This section determines, by LDA calculations in GPAW 26.7.0, the biaxial strain in the (0001) plane for which the mean nearest-neighbour distance of ZrTiN2 (R-3m) is 2.163 Å, within 0.002 Å. The setting can take only the values -1, 0, +1 and +2 %, and no others are available for calculation.

A first calculation at 0 % gives a value of 2.154 Å. At this stage the result was too low. It is known that stretching a crystal usually moves its atoms apart. Accordingly, the search moved to +1 %, where the calculated value was 2.164 Å. This satisfies the tolerance. In total the search comprised two runs.